**Search over strain along [0001] under uniaxial stress for a target maximum atomic spin moment of Lu2In3Co (P6_3/mmc)**

Goal: a maximum atomic spin moment of 0.03 μB (tolerance 0.01 μB) for Lu2In3Co (P6_3/mmc), by adjusting the strain along [0001] under uniaxial stress. Method: PBEsol in VASP. Only the settings -1.2, 0, +1.2 and +2.4 % are open to me for calculations.

At 0 %, the first result was 0.15 μB. With the value too high and only one run done, I chose +2.4 % as a probe. It gave 0.28 μB.

The linear estimate from the two latest runs is −2.2 %. Taking the nearest setting, −1.2 %, I obtained 0.03 μB. The result lies within the tolerance of the target, so no further runs are needed.